Search over 13 crystals of space group P4/mmm for a maximum zone-centre phonon frequency without LO shift of 314 cm⁻¹, to within 9 cm⁻¹. Calculations: PBEsol in VASP 6.6.1, one crystal at a time.

Table of volumes per atom for the candidates, taken from earlier calculations:

| candidate | volume per atom (Å³) |
|---|---|
| TaRhIr2 | 14.5 |
| TiInP2 | 18.0 |
| Rb2LiBiCl6 | 30.2 |
| Cd7Ge | 20.9 |
| ZrHfC2 | 12.5 |
| Al3Rh | 14.9 |
| TaW2Mo3 | 15.8 |
| TaAlCo2 | 12.5 |
| AuPdSn4 | 23.5 |
| InAuSn2 | 23.2 |
| NbVMo2 | 15.2 |
| Cd3SnS4 | 20.6 |
| Ti2RuMo | 14.7 |

Guide for the search: among crystals of space group P4/mmm, the volume per atom and the maximum zone-centre phonon frequency without LO shift have mostly moved in opposite directions in earlier results, a larger volume per atom going with a lower maximum zone-centre phonon frequency without LO shift.

Run 1: Rb2LiBiCl6, with a maximum zone-centre phonon frequency without LO shift of 256 cm⁻¹. Too low, so next a crystal with a smaller volume per atom: InAuSn2 (volume per atom 23.2 Å³), which gives 128 cm⁻¹. This went the wrong way. InAuSn2 does not follow the rule, so there is more to it than the volume per atom. Search continues. Result below target. Next candidate Ti2RuMo, whose volume per atom of 14.7 Å³ is smaller. It gives 332 cm⁻¹. A straight line through the last two results puts the target at a volume per atom of about 15.4 Å³. Nearest of those left is NbVMo2, at 15.2 Å³, and it gives 284 cm⁻¹. The value is too low, so the next pick has a smaller volume per atom. Al3Rh, with 14.9 Å³, gives 317 cm⁻¹. This is the crystal sought (target 314 cm⁻¹). Search stopped after five runs.